The question is at which pressure the volume per atom of Mg3PbS4 (R3m) comes to 24.894 Å³, within 0.100 Å³. It was answered by calculations with MACE-MPA-0 using MACE 0.3.16. The settings available for the runs are limited to 0, 1, 2, 3 and 4 GPa.

The first run, at 0 GPa, gave 26.003 Å³.

Because pressure lowers the volume per atom, a value that is too high indicates on which side the next setting should lie. Accordingly, 2 GPa was tried, with a result of 24.957 Å³.

The value agrees with the target of 24.894 Å³ within the tolerance, and the search was therefore stopped after two runs.